Finding the biaxial strain in its plane that brings W3MoSe6S2 (single layer) to a chosen minimum direct gap

At which biaxial strain in its plane does the minimum direct gap of W3MoSe6S2 (single layer) reach 1.748 eV, within 0.010 eV? Calculations with r2SCAN+rVV10 in VASP answer this. Only the settings -1, 0, +1 and +2 % are available for calculation.

We start at 0 % and obtain 1.675 eV. The value falls short, but a single point gives no direction. A second run at +1 % yields 1.575 eV. A linear estimate from the last two results points to about -0.7 %. We run the closest setting, -1 %, and get 1.743 eV. This one is within the tolerance, and the search finishes.